Using PBEsol in VASP, we work through 11 crystals with the wurtzite structure, one at a time, in search of an effective electron mass of 0.309 mₑ within 0.020 mₑ. Previous calculations already determine the minimum direct gap for every candidate, which the table summarises.

```
candidate,minimum direct gap (eV)
GaN,1.90
AgCl,1.04
SiC,3.85
LiCl,5.85
CdS,1.09
InP,0.64
BeO,7.47
MgSe,2.52
MgTe,2.39
AlN,4.11
AlP,2.33
```

Earlier results for crystals with the wurtzite structure show that those with a larger minimum direct gap mostly have a larger effective electron mass. This guides the choice of candidates.

The first candidate is AgCl, and its effective electron mass comes out as 0.261 mₑ. To bring the result up, we take a crystal with a larger minimum direct gap, namely GaN at 1.90 eV. Its result is 0.170 mₑ. For GaN, the result departs from the target despite the rule of thumb. The minimum direct gap alone does not determine the outcome. To bring the result up, we take a crystal with a larger minimum direct gap, namely AlN at 4.11 eV. Its result is 0.299 mₑ. The value lies within the tolerance, so this is the crystal in question and no further candidates need checking.